Finding the biaxial strain in the (110) plane that gives RbF (rock salt) a chosen mean nearest-neighbour distance

The task is to find the biaxial strain in the (110) plane at which the mean nearest-neighbour distance of RbF (rock salt) reaches 2.8348 Å, within 0.0040 Å. We answer this with PBE+D4 calculations in CP2K. The available settings are -3, -2, -1 and 0 %. Calculations at any other setting cannot be requested.

We start at 0 % and obtain 2.8618 Å. So far the result is too high, and stretching a crystal usually moves its atoms apart. The search therefore moves to -1 %, on the side that corrects this, and obtains 2.8332 Å. The result is within the tolerance, which ends the search.